## Search over strain along [1-100] under uniaxial stress for a target mean nearest-neighbour distance of SrPtAs (P6_3/mmc)

This search looked for the strain along [1-100] under uniaxial stress that brought the mean nearest-neighbour distance of SrPtAs (P6_3/mmc) to 2.771 Å, within 0.004 Å, using PET-OMat-S calculations in UPET. The calculations could be set up only at the following settings: -3.6, -2.4, -1.2 and 0 %.

The starting point was -2.4 %, where the value came out as 2.743 Å. The last value was too low. The next setting, -1.2 %, was taken from the side indicated by the fact that stretching a crystal usually moves its atoms apart, and the run gave 2.760 Å.

A linear estimate from the last two runs put the target at about -0.4 %, so the next run was at 0 %, the closest setting available. It gave 2.779 Å. The search closed with no setting inside the tolerance. The results for -1.2 % and 0 %, two neighbouring settings, lay on either side of 2.771 Å. Of these, 0 % was closer, giving 2.779 Å. A linear estimate put the target at roughly -0.5 %.